Which of the films with (010) faces has the wanted ionisation energy

Candidates: 10 films with (010) faces. Wanted: an ionisation energy of 4.56 eV, tolerance 0.06 eV. The ionisation energy is computed candidate by candidate with PBEsol in VASP.

The following table gives the band gap of each candidate. All values come from earlier calculations.

```
candidate,crystal structure,film,band gap (eV)
Sc3In2N5(010),Immm,6.9 Å,0.83
ScInN2(010),Cm,8.9 Å,1.27
ZrTiO4(010),P2/c,15.4 Å,3.10
AlGaIn3P5(010),Cm,8.1 Å,1.23
Ga4TeSe5(010),–,"12 Å, Te at the surface",1.09
Cd5Te4Se(010),R3m,4.5 Å,1.96
AlIn2Sb2As(010),Imm2,19.9 Å,0.35
Al3As2P(010),Cc,17.9 Å,0.87
AlB3As2P2(010),Cm,3.4 Å,1.32
NbNO(010),P2_1/c,5.0 Å,0.94
```

For films with (010) faces, earlier results link band gap and ionisation energy. A larger band gap mostly means a higher ionisation energy. The next candidate is chosen on that basis. First: Cd5Te4Se(010). Result: 5.43 eV. The result is above the target. AlB3As2P2(010) has a smaller band gap (1.32 eV) and is tried next. It gives 5.51 eV. Unexpected: AlB3As2P2(010) ends up further from the target. The band gap is not the whole story. The search continues. To bring the value down toward the target, Sc3In2N5(010) was taken next for its smaller band gap of 0.83 eV. The result was 4.09 eV. By a straight line through the last two points, the target lies at a band gap of about 0.99 eV. The next pick is NbNO(010) (0.94 eV), which gives 3.23 eV. NbNO(010) went the wrong way. So the band gap alone does not decide the result. The search continues. To raise the result, ScInN2(010) is chosen, whose band gap is larger (1.27 eV). Its value is 4.55 eV. This is the crystal the search was for. The search ends.